## Search among crystals of space group C2/c for a crystal with a given volume per atom

This search looked for a crystal among 13 crystals of space group C2/c whose volume per atom was 9.107 Å³ to within 0.600 Å³. Each candidate was calculated separately with r2SCAN+D3(BJ) in VASP 6.6.1.

The candidates and their known mean atomic mass were as follows.

```
candidate,mean atomic mass (u)
CuSe2O5,38
FeO4,24
VS4,36
VSe4,73
FeC5O5,18
OsO4,51
AsS,53
RuS4,46
H4C4NO,8
VO4,23
VTe4,112
HfTiS4,59
HgPSe3,94
```

The choice was guided by earlier results for crystals of space group C2/c: in most of them, a higher mean atomic mass came with a larger volume per atom. The first calculation, for RuS4, gave 21.919 Å³. The value was too high. The search moved to a lower mean atomic mass with H4C4NO (8 u), which gave 8.792 Å³. This crystal was accepted as the one sought, which ended the search.